I searched 11 crystals of three elements for a formation energy of −2.33 eV/atom, allowing 0.09 eV/atom. The calculations were made with PBE in VASP, one candidate after another. Earlier calculations provide the mean nearest-neighbour distance for all of the candidates, which I list here.

```
candidate,mean nearest-neighbour distance (Å)
Co2IrSi6 (Immm),2.3397
PdPtGe2 (P2_1/c),2.5159
TaNb4N5 (P-6m2),2.2414
ScBiO3 (cubic perovskite),2.2051
CoPdGe2 (P2_1),2.4028
LiInSe2 (I-42d),2.5861
Zr2SeO3 (Pmm2),2.1266
In2CN (P4/mmm),2.3818
CdCu5O6 (P3m1),1.9739
MgV2O4 (Imma),1.9410
Ge4SnSe5 (I4/mmm),2.7425
```

Earlier results for crystals of three elements show that those with a larger mean nearest-neighbour distance mostly have a higher formation energy. I used this to guide the choice of candidates.

I began with TaNb4N5, whose formation energy came out as −1.09 eV/atom.

The result being too high, the next candidate was CdCu5O6, which has a smaller mean nearest-neighbour distance (1.9739 Å). It gave −0.49 eV/atom.

This went against the rule of thumb: with CdCu5O6, the value moved further from the target. Evidently the mean nearest-neighbour distance is not the only factor, and I continued. As the value was too high, I moved to MgV2O4, whose mean nearest-neighbour distance of 1.9410 Å is smaller. It gave −2.36 eV/atom.

This is the crystal sought. The search took three runs in total.